This page records a search for the strain along [110] under uniaxial stress that brings the uniaxial stress of W7Mo (P-4m2) to −3.355 GPa (tolerance 0.600 GPa), using PBEsol as implemented in VASP 6.6.1. Runs can be carried out at -2, -1, +1 and +2 % and at no other settings.

A first calculation at −2 % gives a value of −6.583 GPa. So far the value is too low. It is known that more stretching needs more tensile stress. The search therefore continues with +1 %, and the result is 3.091 GPa. A straight line through the last two runs reaches the target at about −1.0 %. The nearest available setting, −1 %, gives −3.241 GPa. This agrees with the target of −3.355 GPa within the tolerance, and the search ends after three runs.